Among 11 crystals of space group Cm that contain sulfur, I searched for one whose volume per atom is 26.6 Å³ to within 0.8 Å³. Each candidate was calculated separately with PBE in GPAW 26.7.0. The table below lists the mean atomic mass of each candidate, which was already known.

| candidate | mean atomic mass (u) |
|---|---|
| Cd3Pb3Te3Se2S | 127.64 |
| Si2Sn2SO7 | 36.47 |
| CdHg3Te2SeS | 135.05 |
| BaPbBiSbS6 | 86.76 |
| Hf2Pt2SeS7 | 87.54 |
| Rb2K2Se3S3 | 58.22 |
| In4TeSe2S | 97.11 |
| Cd3Te2S | 104.08 |
| Zr2Si2SO7 | 31.89 |
| Mg6Se5S | 47.73 |
| ZnCdHg2S4 | 88.40 |

Earlier results for crystals of space group Cm that contain sulfur show that those with a higher mean atomic mass mostly have a larger volume per atom. I use this to guide the choice.

1. I started with Rb2K2Se3S3 and obtained 32.3 Å³.
2. The result is above the target. Next came Zr2Si2SO7, with a lower mean atomic mass of 31.89 u, which gave 12.7 Å³.
3. The two latest results, joined by a straight line, point to a mean atomic mass of roughly 50.56 u. I chose Mg6Se5S, whose mean atomic mass of 47.73 u is closest, and got 26.2 Å³.

This crystal is the one I was looking for.